**A crystal with a chosen density from among crystals that contain lithium**

Among 15 crystals that contain lithium, we look for one whose density comes to 3.387 g/cm³ within 0.300 g/cm³, calculating the density with PBE in VASP for one candidate after another. What is known in advance is the mean atomic mass of each candidate, set out below.

```json
[
  {"candidate": "Li3GeN (R3m)", "mean atomic mass (u)": 21.49},
  {"candidate": "LiAl2O3 (R32)", "mean atomic mass (u)": 18.15},
  {"candidate": "CaLi2O2 (P-3m1)", "mean atomic mass (u)": 17.19},
  {"candidate": "LiSi2B3 (R-3m)", "mean atomic mass (u)": 15.92},
  {"candidate": "LiRu3Os (P4mm)", "mean atomic mass (u)": 100.08},
  {"candidate": "Li3P2 (P-3m1)", "mean atomic mass (u)": 16.55},
  {"candidate": "LiS3 (Pm-3n)", "mean atomic mass (u)": 25.78},
  {"candidate": "Li3SiP2 (R-3m)", "mean atomic mass (u)": 18.48},
  {"candidate": "LiS3 (P6/mmm)", "mean atomic mass (u)": 25.78},
  {"candidate": "LiGaO (P4/mmm)", "mean atomic mass (u)": 30.89},
  {"candidate": "Li2MoN2 (I4/mmm)", "mean atomic mass (u)": 27.57},
  {"candidate": "LiNb3P (P4/mmm)", "mean atomic mass (u)": 63.33},
  {"candidate": "LiHf2O2 (P4/mmm)", "mean atomic mass (u)": 79.18},
  {"candidate": "Li2Cl3 (R-3m)", "mean atomic mass (u)": 24.05},
  {"candidate": "Li2F (rutile)", "mean atomic mass (u)": 10.96}
]
```

For crystals that contain lithium, earlier results suggest a simple guide: a higher mean atomic mass usually comes with a higher density. The choice of candidates follows this rule.

The search starts with LiNb3P, and the result is 6.178 g/cm³.

To bring the result down, a crystal with a lower mean atomic mass is chosen, namely LiGaO at 30.89 u, and it yields 3.184 g/cm³.

With this value inside the tolerance, the crystal in question has been found.